### Band gap of HfSe2 (CdI2 type) as a function of pressure

Search for the pressure that brings the band gap of HfSe2 (CdI2 type) to 1.45 eV, within 0.03 eV. The values are calculated with B3LYP in PySCF 2.15.1. The geometries come from an earlier relaxation with r2SCAN+D3(BJ). The set of possible settings is fixed. It consists of 0, 1, 2, 3 and 4 GPa.

Start at 0 GPa. Result: 1.73 eV.

The first run used a setting at one end of the range. Its result was too high. Only settings on one side remain. The next run uses 1 GPa and gives 1.57 eV.

A straight line through the last two runs reaches the target at about 1.8 GPa. The nearest available setting is 2 GPa. It gives 1.44 eV.

The target was 1.45 eV. This result is within the tolerance, so the search ends.